### Finding a chosen minimum direct gap among crystals that contain phosphorus

The aim is to find, among 17 crystals that contain phosphorus, a crystal whose minimum direct gap is 7.029 eV, to within 0.200 eV. Candidates are calculated one after the other using PBE0@PBE in GPAW. Each crystal structure had first been relaxed with PBE, and these calculations build on that.

The mean atomic mass of each candidate is already known and listed below.

| candidate | mean atomic mass (u) |
|---|---|
| BP (wurtzite) | 20.9 |
| Ga3InP4 (P3m1) | 56.0 |
| Al2GaInP4 (Pm) | 45.3 |
| In4AsP3 (P-43m) | 78.4 |
| AlInP2 (R3m) | 50.9 |
| Al3As2P (Imm2) | 43.6 |
| Mg2PBr (R3m) | 39.9 |
| Ga3SbAsP (Cm) | 72.8 |
| Al2GaBP4 (P3m1) | 32.3 |
| AgPS3 (C2/m) | 47.0 |
| CdP2O6 (C2/c) | 30.0 |
| Al3As2PO12 (C2) | 25.2 |
| Mg4PCl5 (P-62m) | 30.5 |
| SrMg2P2 (P-3m1) | 39.6 |
| Al3SbP2 (Cc) | 44.1 |
| PbBPF10 (P-62m) | 33.8 |
| BPC2 (P222_1) | 16.5 |

For crystals that contain phosphorus, earlier results point to a simple pattern: the mean atomic mass and the minimum direct gap tend to move in opposite directions. A higher mean atomic mass mostly means a smaller minimum direct gap, and the choice follows from that.

1. First up is Ga3SbAsP, with a result of 1.423 eV.
2. To bring the value up, a crystal with a lower mean atomic mass is needed. CdP2O6, with a mean atomic mass of 30.0 u, gives 6.538 eV.
3. From a straight line through the last two points, the target corresponds to a mean atomic mass of roughly 25.9 u. Among the remaining crystals, Al3As2PO12 with 25.2 u comes closest. It gives 6.907 eV.

That matches 7.029 eV within the tolerance, so this crystal is the one sought, found after three runs.